# Screening crystals that contain magnesium for a target formation energy

Calculations with AM05, performed in SIESTA 5.4.2 for one candidate at a time, are used to find which of 9 crystals that contain magnesium has a formation energy of -1.80 eV/atom to within 0.09 eV/atom.

The volume per atom of each candidate is known from earlier calculations and is listed below.

| candidate | structure | volume per atom (Å³) |
|---|---|---|
| Mg3ZnO4 | P4/mmm | 9.597 |
| Mg2HfGeO6 | R3 | 10.684 |
| MgZn4O5 | I-4m2 | 11.925 |
| CaMg | R-3m | 31.924 |
| Mg3Ag2P2S | P4/mmm | 17.948 |
| MgGeAs2 | P3m1 | 25.965 |
| MgCdO2 | P3m1 | 14.351 |
| MgZn2O3 | C222_1 | 11.969 |
| Mg2ZnS3 | P-3m1 | 17.119 |

In earlier results for crystals that contain magnesium, the crystals with a larger volume per atom mostly also have a higher formation energy. The search makes use of this.

1. Starting with MgGeAs2, one obtains a formation energy of -0.10 eV/atom.
2. This is too high, so a crystal with a smaller volume per atom is taken next. The choice is MgZn2O3, with a volume per atom of 11.969 Å³, and it gives -1.83 eV/atom.

The search among the crystals is therefore complete, with this crystal meeting the target of -1.80 eV/atom.